## Fe2NiSe4 (C2/m): adjusting biaxial strain in the (001) plane to obtain a required maximum instantaneous d-shell moment

The maximum instantaneous d-shell moment of Fe2NiSe4 (C2/m) is to be brought to 2.491 μB, within 0.006 μB, by adjusting the biaxial strain in the (001) plane. All runs use PBEsol+DMFT in w2dynamics 1.1.5 on the bands of Quantum ESPRESSO 7.5. Prior to these calculations, all structures were relaxed using r2SCAN. The DMFT results are for the paramagnetic state at 600 K. Calculations are available only at the following settings: -2.25, -1.5, -0.75 and 0 %.

The run at 0 % returns 2.502 μB. An extreme setting was used for the first run, and the resulting value exceeded the target. The remaining settings all lie on one side of it. Of these, -0.75 % came next and gave 2.470 μB. The search ends without a suitable setting. Settings -0.75 % and 0 % are adjacent and bracket the target of 2.491 μB, but both results fall outside the tolerance. Of the two, 0 % comes closest, at 2.502 μB. A straight line between them would meet the target near -0.26 %.